We want the strain along [0001] under uniaxial stress at which Na2TaNbO6 (R3) has a volume per atom of 12.497 Å³, within 0.007 Å³. To find it, runs are made with SevenNet-l3i5 in SevenNet. Calculations can be run only at the following settings: -0.75, 0, +0.75 and +1.5 %.

Starting at 0 %, we obtain 12.403 Å³. As things stand the result is too low. We know that stretching a crystal usually gives it more volume, and this points towards +0.75 %. That setting gives 12.451 Å³. The last two points, joined by a straight line, reach the target at about +1.47 %. The closest available setting, +1.5 %, gives 12.498 Å³. That is close enough to the target to count, and the search ends here.